## The share of Te replaced by S that gives W3MoTe4Se4 (Pm) a chosen mean nearest-neighbour distance

For W3MoTe4Se4 (Pm), the mean nearest-neighbour distance depends on share of Te replaced by S. The aim is a value of 2.47 Å, within 0.01 Å. The calculations are done with PBE+D3(BJ) in VASP. The settings at which a calculation may be performed are restricted to 0, 25, 50, 75 and 100 %.

Start at 50 %. The result is 2.50 Å.
Too high so far. One point cannot show the trend. The next run is at 100 %, and it gives 2.45 Å.
The last two runs give a straight line. That line hits the target at roughly 80 %. So the next run is at 75 %. It yields 2.47 Å.
This result is within the tolerance. In total the search used three runs.